Here we look for the pressure at which the change in volume per atom of HgCdTe2 (P-4m2) equals -6.651 %, within 0.300 %, based on PBEsol calculations in SIESTA. Runs are available only at the following settings: 1, 2, 3 and 4 GPa.

The search starts at 3 GPa, which gives -5.646 %. Too high so far. To find out which way to move, a second run is done at 2 GPa, with a result of -3.926 %. Drawing a straight line through the last two results puts the target near 3.6 GPa. The closest setting on offer is 4 GPa, and it gives -7.216 %. Between 3 GPa and 4 GPa there is no available setting, and neither of them comes within the tolerance of the target. The target, -6.651 %, still lies between their two results. The closer of the pair is 4 GPa, at -7.216 %, and a straight-line estimate places the target at about 3.6 GPa.